Our aim was to tune the pressure until the lattice parameter a of MnFeNiPt (Pmmm) came within 0.0020 Å of 3.6255 Å. All runs were done in VASP with PBEsol. Only the settings 0, 1.5, 3 and 4.5 GPa were possible for the runs.

The run at 3 GPa comes out at 3.6199 Å. Since pressure usually shortens the lattice parameters and our value was too low, it made sense to try 1.5 GPa next. That run gave 3.6294 Å. We could not find a setting that hits 3.6255 Å within the tolerance. It sits between the results of the neighbouring settings 1.5 GPa and 3 GPa. Of these, 1.5 GPa comes closest with 3.6294 Å. Drawing a straight line between them suggests the target would be reached at about 2.1 GPa.